Selecting crystals of space group Fd-3m by their minimum direct gap: a worked example

The question is which of 8 crystals of space group Fd-3m reaches a minimum direct gap of 2.61 eV, to within 0.08 eV. Each candidate is calculated separately with PBE, using GPAW. Before these calculations, the structures had been relaxed with PBEsol, which is a different method. The following table shows each candidate with its known mean atomic mass.

```
candidate  mean atomic mass (u)
Hf3N4                      84.5
Y2Ti2O7                    35.0
Cd2Sb2O7                   52.8
V2Cd2O7                    39.9
Nb2Cd2O7                   47.5
Sn2Bi2O7                   69.8
Si3N4                      20.0
TiO2                       26.6
```

The choice is guided by earlier results for crystals of space group Fd-3m. In these, the crystals with a higher mean atomic mass mostly have a smaller minimum direct gap.

Starting with TiO2, we obtain 3.19 eV.

Too high. Following the rule of thumb, we pick V2Cd2O7, with a higher mean atomic mass of 39.9 u. The result is 1.77 eV.

Linear estimate from the last two results: mean atomic mass about 32.0 u. The nearest remaining candidate, Y2Ti2O7 at 35.0 u, gives 2.90 eV.

The search stops after three runs without a result. According to the results so far and the guiding rule, the mean atomic mass of the wanted crystal should lie between 35.0 u and 39.9 u. No candidate left untried lies within this interval. The closest value came from Y2Ti2O7: 2.90 eV.